# Selecting among crystals that contain sulfur by minimum direct gap

Which of 8 crystals that contain sulfur reaches a minimum direct gap of 1.24 eV, to within 0.10 eV? Candidates are calculated in turn with BLYP+D3 in SIESTA.

Earlier calculations provide the volume per atom of all candidates, as summarized below.

```
candidate   structure  volume per atom (Å³)
AlInCu2S4         I-4                 20.34
GaIn3Se2S2        R3m                 28.05
ZnS            P6_3mc                 19.64
MgCd5S6          P3m1                 25.27
MgS            P6_3mc                 23.01
MgS         rock salt                 18.29
MgZn5S6          P3m1                 20.56
Mg2Zn2SeS3       P3m1                 22.31
```

The choice is guided by earlier results for crystals that contain sulfur: in these, a larger volume per atom mostly comes with a smaller minimum direct gap.

First, MgS (rock salt) is calculated, giving a minimum direct gap of 3.68 eV. This is too high, so a crystal with a larger volume per atom is next: MgCd5S6, with 25.27 Å³. It gives 1.46 eV. With the result above the target, the search moves to a larger volume per atom and takes GaIn3Se2S2 (28.05 Å³), which gives 0.44 eV. The results so far, read with the rule that directed the search, narrow the volume per atom of the wanted crystal to the range from 25.27 Å³ to 28.05 Å³. No candidate not yet computed falls within it, so the search ends here after three runs. The best approach to the target of 1.24 eV was 1.46 eV, obtained for MgCd5S6.